To find at which share of Al replaced by Ga the density of Al2O3 (C2/m) comes to 4.815 g/cm³, within 0.100 g/cm³, we ran calculations with PBEsol in VASP. Only the settings 0, 25, 50, 75 and 100 % can be used for the calculations.

At 25 %, the first calculation gives 4.238 g/cm³.

The result is too low. To see which way to move, a second run is made at 50 %, giving 4.858 g/cm³.

That result is close enough to 4.815 g/cm³, and the search stops.

By interpolation between the runs, the setting for exactly 4.815 g/cm³ is about 48.3 %.